For GaCuSe2 (I-42d), we search for the pressure that yields a band gap of 1.279 eV, allowing a deviation of 0.010 eV. Each trial is a calculation with HSE06 in the unnamed code. It should be kept in mind that the geometries come from a prior relaxation with PBE. In answering it, we can draw only on calculations at 0, 1, 2, 3 and 4 GPa, the settings at which runs are possible.

The first run, at 0 GPa, gives 1.145 eV.

The first run already used a setting at one end of the available range, and its value came out too low. Only settings on one side of it are therefore left to try, so the search moves on to 2 GPa, which gives 1.279 eV.

This meets the target: at 2 GPa the result is 1.279 eV, reached after two runs in all.